Strain along [0001] under uniaxial stress as a control parameter for the volume per atom of Si2Ge5Sn3 (R3m)

At which strain along [0001] under uniaxial stress does the volume per atom of Si2Ge5Sn3 (R3m) reach 26.139 Å³, within 0.020 Å³? This section answers the question with GFN1-xTB calculations in tblite 0.8.0. Calculations are available only at -0.8, 0, +0.8 and +1.6 %.

The first run, at 0 %, gives 26.009 Å³. So far the value is too low. It is known that stretching a crystal usually gives it more volume. The next run accordingly used +0.8 % and obtained 26.093 Å³. A straight line through the previous two results crosses the target at about +1.24 %. Taking the nearest available setting, +1.6 %, yields 26.179 Å³. Between +0.8 % and +1.6 % no further setting is available, and neither of their results lies within the tolerance of the target value. The target, 26.139 Å³, would be reached at about +1.23 % on a straight line between them. The closest result is that of +1.6 %, 26.179 Å³.